The goal is a band gap of 2.420 eV for Si3Sn3N8 (Pm), give or take 0.008 eV. The question is what strain along [001] under uniaxial stress gets there. We use LAK calculations in VASP to find out. The atom positions and cell shapes come from an earlier relaxation with HSE06. Runs were possible at a fixed set of settings only. These were -1.6, -0.8, 0, +0.8 and +1.6 %.

At 0 %, the calculation gives 2.379 eV. This falls short of the target. A single run cannot show the trend, so we test -0.8 %. It gives 2.417 eV. That meets the target of 2.420 eV, so the search is over.